Sought here is the pressure that gives NiSi3P4 (I-42m) a volume per atom of 17.0 Å³ within 0.1 Å³. The values come from r2SCAN in VASP. Sampling is restricted to 0, 2, 4 and 6 GPa, with nothing in between.

Starting at 0 GPa yields 17.3 Å³. It is known that pressure lowers the volume per atom. With the current value too high, that points to 2 GPa, and the run there gives 17.0 Å³. The target of 17.0 Å³ is met within the tolerance, and the search is complete after two runs.